At which biaxial strain in the (110) plane does the minimum direct gap of MgIn4HgS8 (F-43m) come to 1.36 eV, within 0.03 eV? We determine this with r2SCAN in VASP 6.6.1. Only the settings 0, +1.5, +3 and +4.5 % are open to calculation.

The first run, at +4.5 %, gives 0.90 eV.

A first result below the target at the outermost setting leaves only one direction open. The search therefore turns to +3 % and finds 1.13 eV.

The last two runs, joined by a straight line, point to about +1.5 %. At +1.5 %, the nearest available setting, the result is 1.36 eV.

The value falls within the tolerance, and the search concludes here.